Matching a target elastic constant C12 within a set of crystals that contain osmium

This search examines 8 crystals that contain osmium for an elastic constant C12 of 118.00 GPa, with a tolerance of 9.00 GPa. Each candidate is calculated individually with SevenNet-l3i5, using SevenNet.

The candidates and their formation energy, as known from earlier calculations, are given in the table below.

```
candidate	formation energy (eV/atom)
K2LiOs2O6 (R-3)	-1.2621
Os4Si3Ge (R3)	-0.2614
MgOsP2 (R3m)	-0.0915
IrOsGe (P4/nmm)	0.0604
Ni3Os (I4/mmm)	0.1040
Na2OsSe4 (P-62m)	-0.3945
NbCo3Cu3Os (P-4m2)	0.2100
Ni2OsSi (Heusler)	0.1702
```

Since earlier results for crystals that contain osmium show a higher elastic constant C12 mostly where the formation energy is higher, the candidates are chosen with this in view.

Starting with Na2OsSe4, one obtains an elastic constant C12 of 28.47 GPa.

As the result falls short of the target, the next candidate should have a higher formation energy. IrOsGe, at 0.0604 eV/atom, is chosen and yields 275.00 GPa.

According to a linear estimate based on the last two results, the target corresponds to a formation energy of about -0.2293 eV/atom. Os4Si3Ge, at -0.2614 eV/atom, is the closest candidate remaining and gives 117.95 GPa.

Accordingly, this is the crystal sought, and the search is concluded.